The aim was to find the biaxial strain in the (001) plane at which the density of WSiC2 (Cm) reached 8.721 g/cm³, within 0.010 g/cm³. Calculations with r2SCAN in VASP 6.6.1 were used. Runs were possible only at -2.4, -1.6, -0.8 and 0 %.

The search started at 0 %, which gave 8.426 g/cm³.

The value so far was too low. Since stretching a crystal usually lowers its density, the next run used -0.8 %, which gave 8.525 g/cm³.

A straight line through the last two runs reached the target at about -2.38 %. The nearest available setting, -2.4 %, gave 8.721 g/cm³.

The tolerance was met at this point, and the search for 8.721 g/cm³ was complete.